The aim is to find which of 11 crystals that contain calcium has a formation energy of −2.677 eV/atom, within 0.100 eV/atom. The formation energy is calculated with PBEsol in SIESTA, one candidate at a time. Values of the volume per atom for the candidates are known from earlier calculations and are collected below.

| candidate | volume per atom (Å³) |
|---|---|
| Ca3MgO4 (Cmmm) | 12.63 |
| CaCl2 (fluorite) | 24.41 |
| Ca2Bi (I4/mmm) | 32.11 |
| CaLiMg2 (P4/mmm) | 25.20 |
| CaZrSO2 (P4/mmm) | 17.09 |
| Ca2Ge3Pb3 (P-4m2) | 24.64 |
| CaZn2SbP (Pmmm) | 22.33 |
| Ca4Bi2PN (Amm2) | 25.78 |
| Ba2CaZr2HfO9 (Amm2) | 14.29 |
| Ca2TaBiO6 (P4/mmm) | 14.86 |
| CaCu2GeTe4 (I-42m) | 30.27 |

In earlier results for crystals that contain calcium, those with a larger volume per atom mostly had a higher formation energy. The search relies on this trend when choosing candidates. The search begins with Ca2Bi, and the calculation gives −0.843 eV/atom. Because the last result is too high, the search moves to a crystal with a smaller volume per atom, namely CaZn2SbP (22.33 Å³). The result is −0.329 eV/atom. The calculation for CaZn2SbP does not follow the expected trend and takes the result further from the target. This indicates that more than the volume per atom is involved, and the search carries on. Since the result is above the target, a crystal with a smaller volume per atom is chosen next. This is Ca3MgO4, whose volume per atom is 12.63 Å³, and its result is −3.124 eV/atom. A linear estimate from the last two results suggests a volume per atom of roughly 14.18 Å³. The closest remaining candidate is Ba2CaZr2HfO9 (14.29 Å³), which yields −3.564 eV/atom. Contrary to the rule of thumb, Ba2CaZr2HfO9 gives a value further from the target. This shows that the volume per atom does not decide the outcome alone, and the search goes on. Because the last result is too low, the search moves to a crystal with a larger volume per atom, namely CaZrSO2 (17.09 Å³). The result is −2.743 eV/atom. Since this result is within the tolerance of the target value, the search among the candidates is complete.